Calculations at the PBEsol level in VASP 6.6.1 were used to locate the strain along [001] under uniaxial stress at which MnCr4FeB4 (P4/m) attains a volume per atom of 8.575 Å³, to within 0.004 Å³. Runs can be carried out only at -0.75, 0, +0.75 and +1.5 %, with no intermediate settings.

A first calculation at 0 % gives a value of 8.547 Å³. So far the value is too low. It is known that stretching a crystal usually gives it more volume, and the search therefore continues with +1.5 %, for which we obtain 8.602 Å³.

The linear estimate based on the last two runs is about +0.76 %, and the closest setting that can be used, +0.75 %, gives 8.575 Å³. This agrees with the target of 8.575 Å³ within the tolerance, and the search therefore ends here.